Share of Te replaced by S and the density of CdTe (zinc blende)

The task is to find the share of Te replaced by S that brings the density of CdTe (zinc blende) to 5.658 g/cm³. A deviation of up to 0.050 g/cm³ is accepted. We use PBEsol in the unnamed plane-wave code. The available settings are 0, 25, 50, 75 and 100 %. No others can be used.

At 0 %, the first run yields 5.835 g/cm³. The search started from an extreme setting. That run gave a value that was too high. All remaining settings therefore lie on one side. The next choice was 50 %, which gave 5.474 g/cm³. A straight line through the last two runs reaches the target at about 25 %. The nearest available setting is 25 %. It gives 5.680 g/cm³. This is close enough to the target of 5.658 g/cm³. The search stops here.